We searched 8 crystals that contain molybdenum for one with a density of states near the Fermi level of 0.390 states/eV per atom, within 0.020 states/eV per atom. Each candidate was calculated in turn with PBE+D2 in Quantum ESPRESSO. Below, the candidates are listed with their known mean atomic mass.

| candidate | structure | mean atomic mass (u) |
|---|---|---|
| NbMo | Cmmm | 94 |
| NbMo | R-3m | 94 |
| NbMo | CsCl type | 94 |
| MoN | WC type | 55 |
| MoSi2 | I4/mmm | 51 |
| MoP | WC type | 63 |
| NbMo | P2/m | 94 |
| MoN | rock salt | 55 |

The choice of candidates followed a trend from earlier results for crystals that contain molybdenum. In these, the mean atomic mass and the density of states near the Fermi level mostly rise together. The first calculation, for MoSi2, gives 0.083 states/eV per atom. The value is too low. The next candidate, MoP, has a higher mean atomic mass of 63 u and gives 0.399 states/eV per atom. This is the crystal that was sought.